This search covers 13 crystals of space group P4/mmm. We seek a Debye temperature of 589.9 K within 20.0 K. Each candidate is calculated in turn with r2SCAN in the unnamed plane-wave code. The table lists the volume per atom of each candidate, taken from earlier calculations.

```
candidate   volume per atom (Å³)
Zr2TiNbN4                  11.15
Nb2SiC                     14.11
Ta2AlCu                    15.66
Al4Ni3Ru                   12.15
CuSnPF                     17.19
HfTiPC                     14.31
Sc2AlN3                    10.49
Lu5Y2GaN8                  13.29
HfZn2Ge                    16.07
Al2NiRu                    12.58
Ba2SrHf3O9                 14.37
NiW                        13.08
Ba2ZrSnO6                  14.49
```

This trend holds for crystals of space group P4/mmm in earlier results: a larger volume per atom mostly means a lower Debye temperature. It guides the next choice.

A first calculation, for HfTiPC, gives 539.5 K. Since the value is too low, we try Nb2SiC. Its volume per atom of 14.11 Å³ is smaller. The result is 579.4 K. This crystal is the one sought, and the search stops.